**Finding a crystal with a given effective hole mass among crystals of four elements**

The aim of this search is to find which of 10 crystals of four elements has an effective hole mass of 0.609 mₑ, within 0.050 mₑ. The effective hole mass is calculated with MS2 in VASP for one candidate at a time. The band gap of each candidate, known from earlier calculations, is listed in the table below.

```
candidate            band gap (eV)
Mg3CdSeS3 (Amm2)              2.44
Lu2YSc3O9 (P3m1)              3.76
Mg4HfTiSe8 (P222_1)           0.97
YScAlN3 (C2/m)                0.62
Ba2TiSnO6 (P4/mmm)            2.19
Cd4Te2SeS (P3m1)              0.46
ZrSi2GeO8 (C2/m)              3.42
YSc3AlN5 (Cm)                 0.55
Sr2ZrHfO6 (C2/m)              4.04
Si5GeSnC5 (R3)                1.98
```

Earlier results for crystals of four elements indicate that a larger band gap mostly goes together with a larger effective hole mass. The choice of candidates was based on this.

1. Starting with Sr2ZrHfO6, the calculated effective hole mass is 2.091 mₑ.
2. Since the result lies above the target, the next candidate should have a smaller band gap. This is YScAlN3, with 0.62 eV, and its calculation gives 0.384 mₑ.
3. A linear estimate from the two most recent results places the target near a band gap of 1.07 eV. Among the crystals left, Mg4HfTiSe8, with 0.97 eV, is closest and yields 0.579 mₑ.

This crystal therefore meets the target of 0.609 mₑ, and no further candidates need to be examined.